The question here is at which biaxial strain in the (001) plane the density of BaSrTi2O6 (P4/mmm) comes within 0.020 g/cm³ of 5.528 g/cm³. I answered it with PBEsol calculations in VASP. My runs can be set up at -1.5, 0, +1.5 and +3 % and nowhere else.

I started at +3 %, which gives 5.424 g/cm³. The current value is too low. From physics, stretching a crystal usually lowers its density. The next setting is therefore +1.5 %, and there the value is 5.538 g/cm³. With this result the search is finished, after two runs in total.